The strain along [100] under uniaxial stress at which the volume per atom of SiGe2Sn (Pmm2) reaches 24.51 Å³, within 0.02 Å³, is determined from calculations with PBEsol in Quantum ESPRESSO. The set of settings for which runs are possible is limited to -2.4, -1.6, -0.8 and 0 %.

The initial run is performed at 0 % and gives 24.84 Å³.

It is known that stretching a crystal usually gives it more volume. With the value so far too high, -0.8 % was therefore calculated next, giving 24.74 Å³.

A linear estimate from the last two runs places the target at about -2.64 %. The calculation is therefore performed at -2.4 %, the closest available setting, and yields 24.50 Å³.

Since the deviation from 24.51 Å³ is within the tolerance, this setting was accepted and the search was terminated after three runs.